Among 14 crystals that contain arsenic, which one has a maximum atomic spin moment of 6.561 μB? The tolerance is 0.100 μB. Candidates are calculated one after another with PBE in VASP 6.6.1. The candidates and their mean nearest-neighbour distances, known from earlier calculations, are shown in the table below.

```
candidate    structure  mean nearest-neighbour distance (Å)
KMoAsCl2         P-6m2                                2.604
SrCr2As2        I4/mmm                                2.647
Fe4AsP            P4mm                                2.280
Mn2SbAs          P-6m2                                2.599
Na2Mn2SbAs        P4mm                                2.684
Fe3Pt3Sb2As        P-6                                2.624
Mn3AsC           Pm-3m                                2.061
EuPd2As2        P4/mmm                                2.717
CaLi3MnAs3         R-3                                2.497
SrCo2AsP        P4/mmm                                2.438
TiAlAs2          P-4m2                                2.502
MgVAs2        P6_3/mmc                                2.597
Fe6As2P            P-6                                2.300
MnRuAs           P-62m                                2.522
```

The choice of candidates follows a trend seen in earlier results for crystals that contain arsenic. In these, a larger mean nearest-neighbour distance usually comes with a larger maximum atomic spin moment.

1. The first candidate is Fe6As2P. Its maximum atomic spin moment comes out as 2.276 μB.
2. The value is below the target. The next candidate needs a larger mean nearest-neighbour distance. EuPd2As2 has 2.717 Å and gives 6.522 μB.

This is the crystal that was looked for. No further candidates need to be checked.